# Picking a candidate from crystals that contain bismuth with a given mean nearest-neighbour distance

We have 15 crystals that contain bismuth and want the one whose mean nearest-neighbour distance is 2.39 Å, give or take 0.03 Å. Each candidate is calculated separately with r2SCAN+SOC in the unnamed plane-wave code. The mean atomic mass of each candidate, known in advance, is listed here.

```
candidate           mean atomic mass (u)
RbBiO2 (R-3m)                      81.61
Ca6SiBiN2 (Fm-3m)                  50.55
LaAgBiSb (P4/nmm)                 144.38
BiF3 (Fm-3m)                       66.49
In2CuBiSe2 (I-4m2)                110.02
SrBiIO2 (Cmcm)                     91.10
Sr2SnBiP2 (P4mm)                   94.15
LiBiO2 (R-3m)                      61.98
InBiS2 (P-6m2)                     96.98
NaBi (P4/mmm)                     115.98
Lu2BiP (P4/nmm)                   147.47
AlGaBi2 (P3m1)                    128.67
KHf2BiO6 (Fm-3m)                   70.11
GaInBiAs (R3m)                    117.11
In2AuBiSe2 (I-4m2)                132.26
```

Looking at earlier results for crystals that contain bismuth, the ones with a higher mean atomic mass mostly show a larger mean nearest-neighbour distance, so the mean atomic mass serves as a guide in the choice. First up is GaInBiAs, with a mean nearest-neighbour distance of 2.58 Å. That is too high, so the next candidate should have a lower mean atomic mass: InBiS2, with 96.98 u. It gives 2.72 Å. The result for InBiS2 moved away from the target. The mean atomic mass is a guide here, not the whole story. To bring the value down, the next candidate needs a lower mean atomic mass. That is BiF3, with 66.49 u, which gives 2.47 Å. A linear estimate from the last two results suggests a mean atomic mass of about 56.73 u. Among those left, LiBiO2 is closest with 61.98 u. Its result is 2.37 Å. So this crystal is the one, found after four runs.